For Pt (fcc), which thickness of a film with (110) faces gives a density of states near the Fermi level of 1.788 states/eV per atom within 0.002 states/eV per atom? Calculations with PBE in FLEUR MaX-R8.1 decide. Structural relaxation was done separately, with PBEsol. Only the settings 4.2, 6.9, 9.7 and 12.5 Å are available for calculation.

Run 1 (9.7 Å): 1.792 states/eV per atom. The result exceeds the target. To find the direction, a second run is made at 6.9 Å, giving 1.841 states/eV per atom.

The last step went the wrong way, so 12.5 Å, on the other side, is next. It gives 1.787 states/eV per atom. The result lies within the tolerance around the target 1.788 states/eV per atom. The search stops after three runs.